Protocol: the number of layers needed for a target minimum direct gap of GaSe (P6_3mc)

Aim: the number of layers that brings the minimum direct gap of GaSe (P6_3mc) to 1.02 eV, within 0.04 eV. Method: rev-vdW-DF2 in VASP. I can run the calculations only at the following settings: 1, 2, 3 and 4 layers.

Run 1 is at 1 layer. It gives 2.02 eV.
I began at the extreme setting of the range. That result was above the target, which leaves only the settings on one side. With 3 layers I get 1.13 eV.
I continue further in the same direction, to 4 layers. The result is 1.03 eV.
With this the target is met, and I close the search after three runs.